The question is at which share of Sn replaced by Hf the formation energy of Si2GeSn3N8 (Pm) reaches -0.35 eV/atom, within 0.05 eV/atom. Calculations with PBEsol in SIESTA 5.4.2 are used to answer it. No settings other than 0, 33.3, 66.7 and 100 % could be computed in this series.

The series began at 100 %, with a result of -1.27 eV/atom.
Because the first run was made at the extreme setting and its result was too low, the search can proceed in one direction only. The run at 33.3 % followed and gave -0.64 eV/atom.
The last two results, joined by a straight line, indicate roughly 3 %. At 0 %, the closest setting, the result was -0.33 eV/atom.
The target is thus met within the tolerance, and the search concludes.